### Share of P replaced by As as a control parameter for the volume per atom of GaP (zinc blende)

Aim of this experiment: find the share of P replaced by As that brings the volume per atom of GaP (zinc blende) to 22.713 Å³ (tolerance 0.100 Å³). Method: PBEsol+D3, as implemented in SIESTA. Each run must use one of the settings 0, 25, 50, 75 and 100 %. Other settings are not available.

We start at 50 % and obtain 21.363 Å³. That is too low. With one run we cannot tell which way to go, so a second run is made at 25 %. It gives 20.724 Å³. Wrong direction. A run on the other side, at 75 %, gives 22.010 Å³. The last step went the right way but not far enough. We go further, to 100 %, and obtain 22.691 Å³. Since this value is within the tolerance, we stop here, after four runs.